## Finding the biaxial strain in the (100) plane at which LiZrNbAg (Pmm2) has a desired volume per atom

The aim was to find the biaxial strain in the (100) plane at which LiZrNbAg (Pmm2) attained a volume per atom of 18.800 Å³ within 0.040 Å³. Calculations were performed with PBE in VASP. Only the settings -1, 0, +1 and +2 % were available for the calculations.

The search began at 0 %, which gave 18.283 Å³. The value obtained so far was too low. Since stretching a crystal usually gives it more volume, the search moved to +1 %, which gave 18.540 Å³. Drawing a straight line through the last two points gave an estimate of about +2.0 %. The nearest available setting was +2 %, which gave 18.804 Å³. The search concluded at +2 %, where the result of 18.804 Å³ met the target, after three runs.